For FeCo2 (C2/m), we need the biaxial strain in the (001) plane at which its maximum atomic spin moment comes to 2.403 μB within 0.005 μB. We find it with PBEsol runs in VASP. Runs can only be done at -1.5, 0, +1.5 and +3 %.

A first run at 0 % returns 2.464 μB.
Too high so far. To find the right direction, a second run at -1.5 % is made, giving 2.405 μB.
This lies within the tolerance of the target, so the search ends after two runs.